## Which of the crystals of three elements reaches a target volume per atom

Calculations with PBE+D3(BJ), run in VASP, are made one candidate at a time to find which of 11 crystals of three elements reaches a volume per atom of 24.615 Å³, within 0.500 Å³.

For every candidate, the mean atomic mass is known in advance and given below.

```
candidate        mean atomic mass (u)
TlHg3O2 (Pmma)                  139.7
Ti2TeSe3 (P3m1)                  76.7
Cr4Te3Se (P4mm)                  83.7
WTeSe (R3m)                     130.1
Mg3Al2N4 (C2/c)                  20.3
Pt3Se4S2 (C2/m)                 107.2
GaInN2 (P3m1)                    53.1
AlGa3Sb4 (P3m1)                  90.4
HfPtS4 (P2/m)                    83.6
SbAsSe3 (Pnma)                   86.7
MoSnS4 (Cm)                      57.1
```

Within crystals of three elements, those with a higher mean atomic mass have mostly shown a larger volume per atom in earlier results, and this guides the search.

The first candidate is Ti2TeSe3, and its volume per atom comes out as 22.288 Å³. Too low. A higher mean atomic mass should help, so AlGa3Sb4 (90.4 u) comes next and yields 28.874 Å³. A linear estimate from the last two results places the target near a mean atomic mass of 81.5 u. The closest remaining candidate is HfPtS4 (83.6 u), which yields 19.742 Å³. This is too low, so a crystal with a higher mean atomic mass is tried next: SbAsSe3, whose mean atomic mass is 86.7 u. It gives 24.900 Å³. This crystal meets the target within the tolerance, which ends the search after four runs.